The task is to find the pressure at which ZrTiS4 (P-3m1) has a density of 3.689 g/cm³, to within 0.009 g/cm³. I use MACE-MPA-0+D3(BJ) in MACE for the runs. Only the following settings can be used for a run: 0, 0.5, 1, 1.5 and 2 GPa.

My first run is at 0 GPa and gives 3.584 g/cm³. The value so far is too low. Since pressure raises the density, I moved to 1 GPa, which gave 3.685 g/cm³. The search is complete after two runs, as the result falls within the tolerance.